Target: a lattice parameter c of 7.186 Å for AlGa2InSb4 (Cm), within 0.030 Å. The setting varied is share of Sb replaced by As, and each run is carried out with PBE in GPAW 26.7.0. The workflow supports runs at the following settings only: 0, 25, 50, 75 and 100 %.

A first calculation at 50 % returns 7.449 Å.

This is too high, and one run does not show which way to go, so a second run is made at 25 %. It gives 7.595 Å.

A linear estimate from the last two results puts the target at roughly 95 %, so the next run is at 100 %. It gives 7.174 Å.

With this value inside the tolerance, the workflow finishes.